The question is which of 13 crystals of space group Cmmm has a mean nearest-neighbour distance of 2.732 Å, within 0.030 Å. The mean nearest-neighbour distance is calculated for one candidate at a time with PET-OMAD-S in UPET.

For all candidates, the mean atomic mass is available beforehand, as listed below.

```
candidate   mean atomic mass (u)
Sc3InN4                    38.21
Cr2MoO9                    28.66
TaMo3C4                    64.61
Zr3NbC4                    51.83
ZrHfS4                     66.33
CoNi2RuSi8                 41.84
AlWS4                      56.51
HfTi3N4                    47.26
Li3BiSe4                   68.21
V4C3O                      31.98
W2TeO9                     53.27
LiTa2AgS6                  66.91
TiVGe2                     61.02
```

For crystals of space group Cmmm, the mean nearest-neighbour distance is mostly larger where the mean atomic mass is higher, according to earlier results. This relation informs the selection. Beginning with TiVGe2, the calculation yields a mean nearest-neighbour distance of 2.534 Å. Because the result lies below the target, the choice falls on a crystal with a higher mean atomic mass, namely Li3BiSe4 (68.21 u). The calculated value is 2.732 Å. This lies within the tolerance, and the crystal is accordingly the one being looked for.